We look for the pressure that brings the maximum zone-centre phonon frequency without LO shift of MgAlInO4 (R3m) to 694.8 cm⁻¹, to within 1.0 cm⁻¹, calculating with PBE in VASP 6.6.1. The settings available for the runs were 0, 1.5, 3 and 4.5 GPa, and no others.

The first run, at 0 GPa, gives 685.9 cm⁻¹.

Our first run used the outermost setting there is, and the value it gave is too low. That leaves just one side to explore, so we move on to 3 GPa, which yields 703.5 cm⁻¹.

From the last two runs, a linear estimate gives about 1.5 GPa. We take the nearest available setting, 1.5 GPa, and obtain 694.8 cm⁻¹.

That meets the target: at 1.5 GPa the value is 694.8 cm⁻¹, after three runs in total.